Sought: the biaxial strain in the (110) plane at which Rh (fcc) has a strain normal to the plane of -2.028 %, within 0.200 %. Calculations with SevenNet-0 in SevenNet 0.13.0. Only the settings -2, -1, +1 and +2 % are available for runs.

Run 1 at -1 %: 1.194 %. Current value: too high. Because a crystal that is stretched in a plane usually gets thinner across it, the search moves to +2 % and obtains -2.018 %. That matches -2.028 % within tolerance, and the search stops here, after two runs.